We search for the biaxial strain in the (111) plane that brings the volume per atom of ZrCu (CsCl type) to 16.530 Å³, with a tolerance of 0.050 Å³. Each run uses EAM in LAMMPS. The choice of settings is limited to -2, -1, 0, +1 and +2 %.

The search begins at 0 %, with a result of 16.728 Å³. So far the result is too high. We know that stretching a crystal usually gives it more volume. This points to -2 % as the next setting, which gives 16.279 Å³. A straight line through the last two points hits the target at about -0.9 %. At -1 %, the closest available, we obtain 16.501 Å³. The result lies within the tolerance, and the target of 16.530 Å³ is met after three runs.